We search 9 crystals that contain magnesium for a crystal whose band gap is 2.358 eV to within 0.100 eV. Each candidate is calculated separately with PBE, using CP2K. The atomic positions and cell shapes had already been relaxed with PBEsol, not with the method used for these calculations.

Each candidate is listed with its mean atomic mass, which is known beforehand.

```
candidate,structure,mean atomic mass (u)
MgNb2O6,P2_1/c,34.0
Mg3Sn3SeS5,P3m1,55.7
MgCo4S6,R-3,41.1
Mg3Zn2O5,R-3m,28.4
Mg2WB6,P6/mmm,33.0
Mg3Pt3As4,P-43m,95.8
Mg2SiSnO6,R3,29.1
RbMgH3,cubic perovskite,22.6
MgZn2,cubic Laves,51.7
```

The choice is guided by earlier results for crystals that contain magnesium, in which a higher mean atomic mass mostly goes with a smaller band gap.

We start with MgCo4S6, which gives 0.000 eV. The result lies below the target, so we pick RbMgH3, whose mean atomic mass of 22.6 u is lower. Its result is 2.317 eV. This matches the target of 2.358 eV within the tolerance, so this crystal is the one we were looking for, found after two runs.